Target: a mean nearest-neighbour distance of 1.721 Å, within 0.001 Å, for ScInSi2O7 (C2). Setting varied: biaxial strain in the (010) plane. Method: PBEsol in VASP. No setting other than -2, -1, 0, +1 and +2 % can be run.

The search starts at +2 %, which gives 1.727 Å.
So far the result is too high. Because stretching a crystal usually moves its atoms apart, the search moves to 0 %. The result there is 1.720 Å.
The value falls within the tolerance, and no further runs are needed.
By interpolation, the setting for exactly 1.721 Å is about +0.29 %.